### Biaxial strain in the (001) plane required for a target density in NaGa4 (I4/mmm)

The target is a density of 5.304 g/cm³ for NaGa4 (I4/mmm), within 0.020 g/cm³, and the setting to be found is the biaxial strain in the (001) plane. All runs use PBE+D3(BJ) in VASP 6.6.1. Only the settings -3.6, -2.4, -1.2 and 0 % can be used for the calculations.

Starting at −1.2 %, the calculation gives 5.198 g/cm³. So far the result is too low. It is known that stretching a crystal usually lowers its density, and this points to −2.4 % as the next setting. That run gives 5.299 g/cm³. This is within the tolerance, so the search ends here after two runs.